### The minimum direct gap of Cs5Br2Cl3 (Cmmm) as a function of strain along [010] under uniaxial stress

At which strain along [010] under uniaxial stress does the minimum direct gap of Cs5Br2Cl3 (Cmmm) come to 4.74 eV, within 0.01 eV? We answer this with PBEsol calculations in GPAW. Calculations are available only at -1, 0, +1 and +2 %.

We begin at 0 %, which gives 4.70 eV. The result lies below the target. To establish the direction, a second run at +1 % is needed, and it gives 4.67 eV. The linear estimate from the last two runs places the target near -1.3 %. We run at -1 %, the closest available setting, and obtain 4.73 eV. With this, the search for 4.74 eV is complete after three runs.